# Finding the strain along [11-20] under uniaxial stress that gives VSi2 (P6_422) the right density

At what strain along [11-20] under uniaxial stress does VSi2 (P6_422) arrive at a density of 4.781 g/cm³, give or take 0.004 g/cm³? The search below answers this with PBEsol calculations in GPAW 26.7.0. Because runs can only be performed at -2.4, -1.6, -0.8 and 0 %, the question comes down to choosing among these settings.

To begin with, a run at 0 % gives 4.726 g/cm³. So far the result is too low. Physics offers a guide here: stretching a crystal usually lowers its density. Following that hint, the next run uses -1.6 % and yields 4.781 g/cm³. This result is close enough to the target of 4.781 g/cm³, and the search stops.